Target: an effective hole mass of 0.43 mₑ (within 0.07 mₑ) among 11 crystals that contain antimony. Candidates are calculated one at a time with r2SCAN using VASP 6.6.1. The geometries were relaxed with PBE prior to these calculations.

The table lists the band gap of every candidate, taken from earlier calculations.

```
candidate           band gap (eV)
BiSbSe3 (C2)                  1.0
AgSbS2 (C2/c)                 1.6
Li3SbAs2O6 (C2/m)             0.8
TaSbO5 (Pm)                   1.5
Na3Li3Sb2 (P3m1)              1.3
Ti2AgSbO6 (R3)                2.5
LaBeSbO (P4/nmm)              0.7
VBi2SbO8 (P-1)                1.4
Al5SbAs3P3 (Cm)               0.6
K8Ag2Au2BiSb3 (Cm)            1.3
Al3GaIn2Sb6 (C2)              0.8
```

In earlier results for crystals that contain antimony, those whose band gap is larger mostly have a larger effective hole mass. The selection follows this rule, restricted to crystals that contain antimony.

A first calculation for Li3SbAs2O6 yields 1.42 mₑ. The next candidate, Al5SbAs3P3, has a smaller band gap of 0.6 eV and gives 0.42 mₑ. This crystal is the one that was looked for. No further candidates are checked.